# Finding the pressure that gives HgRuP2 (R3m) a chosen Fermi velocity

The Fermi velocity of HgRuP2 (R3m) should come to 3.96 ×10⁵ m/s, within 0.01 ×10⁵ m/s. The question is which pressure achieves this. Runs with PBE in VASP are used to find out. Settings are fixed in advance. They are 0, 1.5, 3 and 6 GPa, and runs are possible at these only.

The search starts at 0 GPa. The result is 3.75 ×10⁵ m/s. The first run used the setting at one end of the range. Its value was too low. Only settings on one side remain. The next run uses 3 GPa. It gives 3.86 ×10⁵ m/s. The last two runs suggest, on a straight line, a setting of about 5.7 GPa. The nearest available one is 6 GPa. At 6 GPa, the value is 3.96 ×10⁵ m/s. This lies within the tolerance. The search took three runs.